# Tuning the density of SnS2 (CdI2 type) by pressure

To pin down the pressure at which SnS2 (CdI2 type) had a density of 4.882 g/cm³, within 0.030 g/cm³, a series of PET-MAD-S 1.6+D3(BJ) runs was made in UPET. Only a fixed set of settings was available for the simulations: 0, 1.5, 3, 4.5 and 6 GPa.

The first run, at 0 GPa, gave 4.423 g/cm³. The value so far was too low. Since pressure raises the density, the next run used 1.5 GPa, which gave 4.606 g/cm³. That step went the right way but not far enough, so the next run was at 3 GPa, further on. It gave 4.752 g/cm³. Fitting a straight line to the last two runs gave an estimate of about 4.3 GPa. The closest available setting was 4.5 GPa, and it yielded 4.876 g/cm³. The value was within the tolerance of the target, which ended the search after four runs.

The table below lists every run described above, in the order in which it was made.

| pressure (GPa) | density (g/cm³) |
|---|---|
| 0 | 4.423 |
| 1.5 | 4.606 |
| 3 | 4.752 |
| 4.5 | 4.876 |